YSc2N3 (P-3m1): setting the uniaxial stress with the strain along [0001] under uniaxial stress

We want to find the strain along [0001] under uniaxial stress at which YSc2N3 (P-3m1) has a uniaxial stress of 3.455 GPa, give or take 0.700 GPa. To find it, we run PBE calculations in VASP. The available settings are limited to -2, -1, +1 and +2 %.

At -2 %, the first calculation yields -6.925 GPa.

Our current value is too low, and more stretching needs more tensile stress. The search therefore moves to +1 %, which gives 3.425 GPa. That is within the tolerance, so the search ends here.